**Screening crystals that contain silver for a prescribed minimum direct gap**

Calculations with PBE in the unnamed plane-wave code are used to search 14 crystals that contain silver for one with a minimum direct gap of 0.588 eV, within 0.080 eV. Only one candidate is calculated at a time.

The table below lists the formation energy of the candidates, taken from earlier calculations.

| candidate | structure | formation energy (eV/atom) |
|---|---|---|
| TaAgO3 | Cmcm | −1.915 |
| GaAgAsCl | I2_12_12_1 | −0.312 |
| BaSrAg4O4 | C2 | −1.149 |
| AgReO4 | I4_1/a | −1.293 |
| AgNbO3 | Fd-3m | −1.799 |
| ScAgSO | I-4m2 | −1.392 |
| Na12CuAgHg2O8 | Amm2 | −0.997 |
| In2Ag2IBr2Cl | P4mm | −0.523 |
| Ag2S | Cmcm | −0.069 |
| Cs2YAgF6 | Fm-3m | −2.963 |
| KAgPdBr4 | Pmmm | −0.769 |
| Ag2PtF6 | P-3m1 | −1.203 |
| Ag2GeS3 | Cc | −0.230 |
| LiAgCl2 | Pmn2_1 | −1.175 |

Earlier results for crystals that contain silver show that those with a higher formation energy mostly have a smaller minimum direct gap. This is used to guide the choice of the next candidate.

For AgNbO3, taken first, the minimum direct gap comes out as 1.556 eV. This is too high, so a crystal with a higher formation energy is taken next: Na12CuAgHg2O8, whose formation energy is −0.997 eV/atom. It gives 0.619 eV. This result is within the tolerance of the target, so the search among the crystals is complete.